### Finding the strain along [001] under uniaxial stress that gives Li3VO4 (Pnma) a chosen volume per atom

For Li3VO4 (Pnma), we search for the strain along [001] under uniaxial stress at which the volume per atom equals 10.446 Å³ within 0.010 Å³. All runs use PET-OMAD-S+D3(BJ) in UPET. Runs are possible at -3, -1.5, 0, +1.5 and +3 %, and at no other setting.

We start at 0 % and obtain 10.299 Å³.

We know that stretching a crystal usually gives it more volume. With the current value too low, this points to +3 %, which yields 10.449 Å³. That is close enough to the target 10.446 Å³, and the search ends. It takes two runs in total.